# Matching a required mean nearest-neighbour distance within crystals that contain silicon

Of 9 crystals that contain silicon, which reaches a mean nearest-neighbour distance of 2.386 Å, within 0.030 Å? Calculations with PET-OMAD-S in UPET answer this, one candidate at a time.

The candidates and their known mean atomic mass are as follows.

<table>
<tr><th>candidate</th><th>structure</th><th>mean atomic mass (u)</th></tr>
<tr><td>TiSi2</td><td>P6_222</td><td>35</td></tr>
<tr><td>HfSiGeN4</td><td>Cm</td><td>48</td></tr>
<tr><td>Zr2TaWSi4</td><td>Pmmm</td><td>82</td></tr>
<tr><td>PdPtSi2</td><td>P2_1/m</td><td>89</td></tr>
<tr><td>TiSiGe</td><td>Fdd2</td><td>50</td></tr>
<tr><td>LaSi</td><td>Pnma</td><td>83</td></tr>
<tr><td>ScHfNi4Si4</td><td>Cmmm</td><td>57</td></tr>
<tr><td>MgCd7Si4</td><td>P-43m</td><td>77</td></tr>
<tr><td>Si5GeC2</td><td>P-42m</td><td>30</td></tr>
</table>

Earlier results for crystals that contain silicon show that a higher mean atomic mass mostly goes with a larger mean nearest-neighbour distance. This guides the choice of candidates. The search starts with HfSiGeN4, which gives 1.877 Å. The value falls short of the target, so the next candidate has a higher mean atomic mass. LaSi, at 83 u, gives 2.804 Å. This is too high, so the next candidate has a lower mean atomic mass: ScHfNi4Si4, with 57 u. It gives 2.373 Å. This is within the tolerance, and the search stops at this crystal after three runs.